# The band gap across films that contain silver and how to locate a target value

Using the unnamed code with HSE06, we calculate the band gap of one candidate at a time until one of the 10 films that contain silver comes within 0.04 eV of 1.97 eV.

The table below lists the mean nearest-neighbour distance of each candidate, taken from earlier calculations.

```json
[
  {"candidate": "InCdAgSe3(010)", "crystal structure": "Cm", "film": "8.5 Å", "mean nearest-neighbour distance (Å)": 2.57},
  {"candidate": "BeAg2SnS4(100)", "crystal structure": "I-4", "film": "5.6 Å", "mean nearest-neighbour distance (Å)": 2.20},
  {"candidate": "Ag3AsS4(100)", "crystal structure": "Pmn2_1", "film": "11.6 Å", "mean nearest-neighbour distance (Å)": 2.30},
  {"candidate": "Ag2SeO4(001)", "crystal structure": "Fddd", "film": "15.7 Å", "mean nearest-neighbour distance (Å)": 1.85},
  {"candidate": "Ag2SnSeS2(100)", "crystal structure": "Cmc2_1", "film": "12.2 Å", "mean nearest-neighbour distance (Å)": 2.43},
  {"candidate": "BaAgSeF(100)", "crystal structure": "P4/nmm", "film": "4.3 Å", "mean nearest-neighbour distance (Å)": 2.58},
  {"candidate": "Ag2SiSe3(100)", "crystal structure": "Cmc2_1", "film": "6.0 Å", "mean nearest-neighbour distance (Å)": 2.37},
  {"candidate": "AgSbS(100)", "crystal structure": "Pnma", "film": "12.3 Å", "mean nearest-neighbour distance (Å)": 2.45},
  {"candidate": "Al2CuAgTe4(100)", "crystal structure": "I-42m", "film": "12.1 Å", "mean nearest-neighbour distance (Å)": 2.58},
  {"candidate": "InAg2BS4(100)", "crystal structure": "I-4", "film": "5.5 Å", "mean nearest-neighbour distance (Å)": 2.12}
]
```

Among films that contain silver, a larger mean nearest-neighbour distance has mostly gone with a smaller band gap in earlier results. This tells us where to look first. For Ag2SiSe3(100), our first candidate, the calculation gives 2.44 eV. Too high. We therefore choose InCdAgSe3(010), with a larger mean nearest-neighbour distance of 2.57 Å, and obtain 1.97 eV. This result agrees with 1.97 eV within the tolerance, and the search ends with this crystal after two runs.